### Finding the strain along [1-100] under uniaxial stress at which As (R-3m) reaches a given uniaxial stress

At what strain along [1-100] under uniaxial stress does the uniaxial stress of As (R-3m) reach -1.8 GPa, to within 0.2 GPa? We answer this with calculations using vdW-DF3-opt2 in Quantum ESPRESSO. Runs are available only at -2, -1, +1 and +2 %, and no intermediate settings may be used.

The first run, at +2 %, gives 1.7 GPa. So far the value is too high. Since more stretching needs more tensile stress, the next setting should lie on the side that corrects this, and we therefore try +1 %, which gives 0.8 GPa. If the last two results are joined by a straight line, the target falls at about -1.9 %. We calculate at -2 %, the available setting nearest to it, and get -1.8 GPa. This is within the tolerance of the target, so the search ends here.

All of the runs described above appear in the following table, kept in their original order.

```
strain (%)	uniaxial stress (GPa)
2	1.7
1	0.8
-2	-1.8
```